Calculations with PBE+D3(BJ) in GPAW determine the biaxial strain in the (0001) plane that brings the minimum direct gap of Ga2TeSe (R3m) to 0.41 eV within 0.02 eV. Of all settings, only -2.25, -1.5, -0.75 and 0 % can be used for runs.

Run 1 at 0 %: 0.29 eV. -1.5 % is tried next, as the first run, made at the outermost setting, came out too low and left settings on one side only. Result: 0.56 eV.

The last two runs, joined by a straight line, put the target near -0.67 %. At -0.75 %, the closest setting available: 0.41 eV. That matches 0.41 eV within tolerance, and the search stops here, after three runs.